This search determines the share of In replaced by Ga that brings the longitudinal speed of sound of In2CdS4 (Ama2) to 4.232 km/s, within 0.030 km/s. Calculations use PET-MAD-S 1.6 and are performed in UPET. Runs are available only at the following settings: 25, 50, 75 and 100 %.

Starting at 50 %, the result is 3.883 km/s. The value is too low, and the direction of change is not yet known. A second run at 25 % gives 3.666 km/s. Assuming a linear dependence between the last two runs gives 90 %. The closest setting available, 100 %, yields 4.233 km/s. This value lies within the tolerance around the target of 4.232 km/s, so the search stops here.

The table records each run in the sequence in which it was performed.

\begin{tabular}{lr}
\hline
share replaced (\%) & longitudinal speed of sound (km/s) \\
\hline
50 & 3.883 \\
25 & 3.666 \\
100 & 4.233 \\
\hline
\end{tabular}